Worked exercise: from a list of 14 point defects in crystals that contain germanium, identify one with a substitution energy of -1.409 eV, give or take 0.200 eV. The calculations use SevenNet-0 in SevenNet and are done one by one. Earlier calculations have provided the change in volume per atom for every candidate. These are collected in the following table.

```
candidate   crystal structure                                                              defect  change in volume (%)
ScInSiGeO7                 P1                                           P-doped, cell of 33 atoms                 3.193
ZrGeO4                   F222  N-doped, +1.5% biaxial strain in the (110) plane, cell of 30 atoms                 0.313
Hf3GeO8                 P-43m                                           Y-doped, cell of 24 atoms                 4.089
Si5GeC4                    Cm                                           P-doped, cell of 30 atoms                -0.069
Ge2Sn3                   R-3m                                          As-doped, cell of 30 atoms                 0.583
SiGe2                    C2/m                                          Sb-doped, cell of 24 atoms                 2.023
Ge                    diamond                                           P-doped, cell of 54 atoms                -0.419
HfGeSe                 P4/nmm                                          Br-doped, cell of 48 atoms                 0.559
Cu3Ge                P6_3/mmc                                          Ag-doped, cell of 24 atoms                 2.419
SiGeO4                   Cmmm                                           N-doped, cell of 24 atoms                 0.996
SrPd2Ge2               I4/mmm                                          La-doped, cell of 25 atoms                -0.871
ZrHfGe2O8               I-4m2                                          Al-doped, cell of 36 atoms                -0.134
CoGe                    P2_13                                          Pt-doped, cell of 32 atoms                 1.786
Sr2Ca2SiGe             Pmn2_1                                           Y-doped, cell of 24 atoms                -0.453
```

Earlier results for point defects in crystals that contain germanium show that those with a larger change in volume per atom mostly have a higher substitution energy. We use this to guide the choice.

1. The search opens with Y-doped Hf3GeO8, which gives 2.182 eV.
2. That is too high, so we turn to a crystal with a smaller change in volume per atom: Sb-doped SiGe2, whose change in volume per atom is 2.023 %. It gives 0.456 eV.
3. A linear estimate from the last two results points to a change in volume per atom of roughly -0.209 %. Among those not yet tried, Al-doped ZrHfGe2O8 lies nearest with -0.134 %, and we obtain -1.449 eV.

That matches the target of -1.409 eV, so this crystal is the one sought.